**Solving for biaxial strain in its plane: the band gap of WMo3Se7S (single layer)**

For WMo3Se7S (single layer), we search for the biaxial strain in its plane at which the band gap equals 1.19 eV within 0.02 eV. All runs use WC in PySCF. Before these calculations, r2SCAN relaxes the crystal structures. The set of possible settings consists of -2, -1, 0, +1 and +2 % and nothing in between.

The search begins at +1 %, which gives 1.36 eV. That is too high, and one run does not show which way to go, so we try 0 %. It gives 1.45 eV. A linear estimate puts the target at about +2.9 %. The closest available setting is +2 %, which yields 1.20 eV. We accept this result, since it falls within the tolerance around the target 1.19 eV. The search ends after three runs.